**Target mean nearest-neighbour distance for CrGa4 (C2/m): scan of biaxial strain in the (001) plane**

At which biaxial strain in the (001) plane does the mean nearest-neighbour distance of CrGa4 (C2/m) reach 2.6988 Å within 0.0020 Å? Determined by calculations with PBE in GPAW 26.7.0. Only the settings -2, -1, 0, +1 and +2 % are available for runs.

Starting at 0 %, the result is 2.7065 Å.

The result is too high, and stretching a crystal usually moves its atoms apart. The search therefore continues with -1 %, giving 2.6941 Å.

The target 2.6988 Å lies between the results for -1 % and 0 %, yet both miss the tolerance. The nearest is -1 %, at 2.6941 Å. Interpolating linearly gives roughly -0.6 %.